Screening of films with (010) faces that contain tin by surface energy

Among 11 films with (010) faces that contain tin, a crystal with a surface energy of 0.32 J/m² is sought, within a tolerance of 0.05 J/m². Each candidate is calculated in turn, with SevenNet-l3i5 in SevenNet 0.13.0.

The mean nearest-neighbour distance of each candidate is known from earlier calculations and is listed below.

| candidate | crystal structure | film | mean nearest-neighbour distance (Å) |
|---|---|---|---|
| Mg2SnO4(010) | Pbam | 4.9 Å | 1.928 |
| Rh2Sn(010) | Pnma | 6.3 Å | 2.664 |
| NiPtSn2(010) | Pnnm | 10.6 Å | 2.628 |
| Ge2SnN4(010) | P2_1/m | 4.8 Å | 1.860 |
| GeSnO4(010) | P2_12_12 | 10.2 Å | 1.882 |
| AuSn2Sb2(010) | Aea2 | 19.7 Å | 2.778 |
| InSn(010) | C2/m | 4.9 Å | 3.178 |
| CuAuSn8(010) | C222 | 18.3 Å | 2.802 |
| GeSn2N4(010) | P2_1/m | 6.6 Å | 1.916 |
| Zn2SnO4(010) | Pbam | 4.9 Å | 1.946 |
| NiSn(010) | Pnma | 9.5 Å | 2.567 |

For films with (010) faces that contain tin, previous results indicate that the surface energy is mostly lower when the mean nearest-neighbour distance is larger. This is used to order the candidates.

1. First, NiSn(010) was calculated, giving 1.09 J/m².
2. As the value is too high, the search moved to a larger mean nearest-neighbour distance, choosing InSn(010) (3.178 Å). The calculation gave 0.30 J/m².

This identifies the crystal in question, and no further candidates were examined.